Using PET-OMAD-S in UPET 0.3.1, we searched for the biaxial strain in the (11-20) plane at which Fe3RuC4 (R3) has a mean nearest-neighbour distance of 1.8934 Å, within 0.0010 Å. Only -2.25, -1.5, -0.75 and 0 % are available as settings for the runs.

The run at −2.25 % gives 1.8909 Å. It is known that stretching a crystal usually moves its atoms apart. The result so far was too low, so the next setting was −1.5 %. This gave 1.8961 Å. −2.25 % and −1.5 % are adjacent settings, and the target of 1.8934 Å falls between their results. Neither result lies within the tolerance. The search therefore ends without a match. The nearest result is 1.8909 Å, from −2.25 %. By linear interpolation, the target would be reached near −1.89 %.